For Al2GaInN4 (P3m1), we seek the strain along [1-100] under uniaxial stress at which the volume per atom comes to 11.942 Å³ within 0.006 Å³, using PBEsol calculations in VASP. Calculations are available only at -1, -0.5, 0, +0.5 and +1 %, so the answer must be chosen from these settings.

The first run, at 0 %, gives 11.885 Å³. Because stretching a crystal usually gives it more volume, a value that is too low calls for a move to +0.5 %. That setting gives 11.914 Å³. A straight line through the two latest results gives about +0.98 % for the target. The nearest available setting, +1 %, yields 11.943 Å³. At +1 %, the result of 11.943 Å³ is close enough to 11.942 Å³. In total the search took three runs.